ZnAl2O4 (spinel): determination of the strain along [001] under uniaxial stress that yields a specified lattice thermal conductivity at 300 K

This section determines the strain along [001] under uniaxial stress required for ZnAl2O4 (spinel) to reach a lattice thermal conductivity at 300 K of 25.66 W/(m K) within 0.10 W/(m K). All runs were performed in Quantum ESPRESSO at the PBEsol level. Calculations are available only at 0, +0.8, +1.6 and +2.4 %.

The first setting tested was 0 %, giving 27.95 W/(m K). The first run was made at the extreme end of the available settings, and its result was too high. Only settings on one side therefore remain, and +0.8 % was taken next. It gave 27.67 W/(m K).

The last step went in the right direction but not far enough, so the next run was made further on, at +2.4 %. It gave 25.72 W/(m K). This lies within the tolerance, and the search was completed.